### Volume per atom of HfTi3O8 (P2/m) as a function of biaxial strain in the (001) plane

At which biaxial strain in the (001) plane does the volume per atom of HfTi3O8 (P2/m) come to 11.290 Å³, within 0.020 Å³? Calculations with PBE in VASP give the answer. Keep in mind that runs exist for -2.4, -1.2, 0, +1.2 and +2.4 % only.

At 0 %, the first run gives 11.171 Å³.

Given that the value is too low and that stretching a crystal usually gives it more volume, the appropriate next setting is +2.4 %. It yields 11.383 Å³.

A linear estimate from the last two runs puts the target near +1.3 %. We use the closest available setting, +1.2 %, and get 11.277 Å³.

That is close enough to the target of 11.290 Å³, and the search ends after three runs.